This record addresses the following question: at which share of S replaced by Se does the mean nearest-neighbour distance of CdS (zinc blende) reach 2.561 Å, within 0.005 Å? The answer is determined by calculations with Stillinger-Weber in LAMMPS 22 Jul 2025. Results exist for the settings 0, 25, 50, 75 and 100 % only. Intermediate settings were not computed.

The first run, at 75 %, gives 2.574 Å.

Being too high, the result calls for a second run. With no direction known from one run, 50 % is chosen, giving 2.559 Å.

With this result the target of 2.561 Å is met within the tolerance, and the search ends.